The task is set for PrMg3 (Fm-3m). At which share of Mg replaced by Cd does its Poisson's ratio come to 0.2908, within 0.0010? Calculations with PBE in VASP 6.6.1 are used to answer this. Available settings: 0, 33.3, 66.7 and 100 %. No other settings can be run.

The starting point is 66.7 %. There, 0.2927 is found. This is too high. From one run, the direction is not known. So a second run is made at 0 %. It gives 0.2178. The results at 0 % and 66.7 % lie on either side of the target. A run at 33.3 %, between the two, gives 0.2902. The result is close enough to 0.2908, and the search is complete.